For GaB2PN2 (P3m1), which pressure gives a minimum direct gap of 1.139 eV within 0.007 eV? Calculations with GLLB-SC in GPAW 26.7.0 answer this. Before these calculations, the structures were relaxed with PBEsol. Results can be obtained only for 0, 4, 8, 12 and 16 GPa.

First run, at 0 GPa: 1.077 eV.

The first run used a setting at the end of the range. Its result was too low. Only settings on one side remain. The next run uses 8 GPa. It gives 1.188 eV.

By a straight line through the last two results, the target lies at about 4.5 GPa. Closest setting: 4 GPa. It gives 1.136 eV.

That meets the target of 1.139 eV within the tolerance. No further runs are needed.